### Searching crystals of space group Cm for a given formation energy

The task is to find, among 11 crystals of space group Cm, a crystal whose formation energy is −0.4670 eV/atom within 0.0600 eV/atom. I run PBE+D3(BJ) in the unnamed code for one candidate after another. Earlier calculations give the volume per atom for each candidate, as listed here.

```
candidate	volume per atom (Å³)
VWMo2TeO7	13.2
Ga2SbBr	28.4
ScNb2InSe4S4	22.0
Ta2CuP3F3	16.3
WSnTe2S2	23.5
W2MoS6	17.3
Bi4I3Br	38.5
NbW2Se3S3	18.9
Hf3SeS5	22.2
HfSnSe2S2	23.8
Mo4TeSe4S3	19.4
```

In earlier results for crystals of space group Cm, the volume per atom and the formation energy mostly rise together: a larger volume per atom usually means a higher formation energy. I let this guide the search.

1. My first calculation is for Ta2CuP3F3, which gives −1.0324 eV/atom.
2. Since the value is too low, I move to HfSnSe2S2, whose volume per atom is larger at 23.8 Å³. The result is −0.9738 eV/atom.
3. I need a higher value, so I go to a crystal with a larger volume per atom. For Ga2SbBr, with 28.4 Å³, I get −0.2392 eV/atom.

After three runs, I have not found the crystal I am looking for. The results so far and the rule that guided the search put its volume per atom between 23.8 Å³ and 28.4 Å³, but none of the candidates I have not yet tried falls in that range. The closest result was for Ga2SbBr, at −0.2392 eV/atom.